### Screening crystals that contain niobium for a given maximum zone-centre phonon frequency without LO shift

Among 12 crystals that contain niobium, a crystal is sought whose maximum zone-centre phonon frequency without LO shift is 683.28 cm⁻¹ ± 20.00 cm⁻¹. Candidates are calculated one by one with PBEsol in SIESTA. The table lists the mean nearest-neighbour distance of each candidate as obtained in earlier calculations.

```
candidate           mean nearest-neighbour distance (Å)
TaNbN (P4/nmm)                                   2.2095
NbCd2SbAs4 (Pmm2)                                2.5492
Nb2SiN (P4/mmm)                                  2.3801
KNbO3 (Amm2)                                     2.0905
NbTeF2 (P4/mmm)                                  2.1937
NbCo2Ru (P4/mmm)                                 2.6060
TiNb2MoN4 (P3m1)                                 2.1681
TiNbPb2O6 (P4/mmm)                               2.1320
NbCu (CsCl type)                                 2.6655
Ta3NbO8 (C2/m)                                   2.0081
Nb2Ru (I4/mmm)                                   2.7459
Nb2SnC (P6_3/mmc)                                2.3859
```

In earlier results for crystals that contain niobium, the maximum zone-centre phonon frequency without LO shift mostly falls as the mean nearest-neighbour distance rises: a larger mean nearest-neighbour distance goes with a lower maximum zone-centre phonon frequency without LO shift. The candidates are chosen accordingly.

The first run, on Nb2SnC, yields 659.20 cm⁻¹. Too low. Next: TaNbN, with a smaller mean nearest-neighbour distance (2.2095 Å). Result: 586.34 cm⁻¹. The result for TaNbN moved away from the target, contrary to the rule of thumb, so the mean nearest-neighbour distance does not determine the outcome alone. The search continues. Since the value lies below the target, KNbO3 is chosen for its smaller mean nearest-neighbour distance of 2.0905 Å. It yields 568.44 cm⁻¹. Contrary to the guide, KNbO3 moves the result away from the target. The mean nearest-neighbour distance is therefore not the only factor, and the search goes on. Since the value lies below the target, Ta3NbO8 is chosen for its smaller mean nearest-neighbour distance of 2.0081 Å. It yields 692.83 cm⁻¹. With this result the crystal matches the target of 683.28 cm⁻¹ within the tolerance, and the search stops.